The mean nearest-neighbour distance of crystals of space group I-4: a screening

Which of 11 crystals of space group I-4 has a mean nearest-neighbour distance of 2.8234 Å, within 0.0200 Å? We calculate the mean nearest-neighbour distance with PET-MAD-S 1.6 in UPET 0.3.1, one candidate at a time.

For every candidate, we already know the mean atomic mass, listed here:

| candidate | mean atomic mass (u) |
|---|---|
| In2CdTe4 | 121.8 |
| Al2CdTe4 | 96.7 |
| GaIn4As5 | 90.4 |
| ZnBeGeSnP4 | 48.7 |
| Li2AlGaTe4 | 77.6 |
| MgCdGe2P4 | 50.7 |
| Ga2CdTe4 | 108.9 |
| BaW2PbO8 | 70.0 |
| ZnAu2SiS4 | 77.0 |
| ZnCdPb2As4 | 111.5 |
| KLaZrTiO6 | 41.3 |

Among crystals of space group I-4, a higher mean atomic mass mostly goes with a larger mean nearest-neighbour distance, as earlier results show. The search uses this to choose its candidates.

A first calculation for ZnCdPb2As4 yields 2.5503 Å. The result lies below the target. We therefore turn to In2CdTe4, whose mean atomic mass of 121.8 u is higher, and obtain 2.8181 Å. This value meets the target of 2.8234 Å, so the search has found its crystal.